At which strain along [110] under uniaxial stress does the transverse strain of K2S (antifluorite) reach 0.23 %, within 0.04 %? We answer this with PBEsol calculations in CP2K. Keep in mind that runs can be done at -1.5, -0.75, +0.75 and +1.5 % and nowhere in between.

We start at +0.75 % and get -0.22 %. The current value is too low. Since a crystal that is stretched in one direction usually shrinks across it, we choose -1.5 %, and the result is 0.44 %. A straight line through the last two runs reaches the target at about -0.78 %. The nearest available setting is -0.75 %, which gives 0.22 %. That is close enough to 0.23 %, so we stop.